Task: find the strain along [100] under uniaxial stress at which the volume per atom of TiWO4 (Cmmm) reaches 11.02 Å³, within 0.01 Å³. Calculations use PBE in VASP 6.6.1. Calculations are restricted to the settings -3, -2, -1 and 0 %.

A first run at -2 % gives a value of 10.96 Å³. Status: the value is too low. It is known that stretching a crystal usually gives it more volume. Setting -1 % lies on the side this indicates, and its result is 11.02 Å³. This agrees with the target within tolerance, which ends the search.